This section determines, by optB86b-vdW calculations in VASP, the strain along [001] under uniaxial stress for which the band gap of ScAlN2 (C2/m) is 0.629 eV, within 0.010 eV. Structural relaxation preceded these calculations and was performed with PBEsol. No settings other than -3, -2, -1 and 0 % are accessible to calculation.

A first calculation at 0 % gives a value of 0.761 eV. At the limit of the range the value obtained was higher than required. The search therefore moves inward to -1 %, for which the calculation gives 0.699 eV. Drawing a straight line through the two latest results gives about -2.1 % for the target. The run is made at -2 %, the nearest available setting, and yields 0.635 eV. This satisfies the tolerance. In total the search comprised three runs.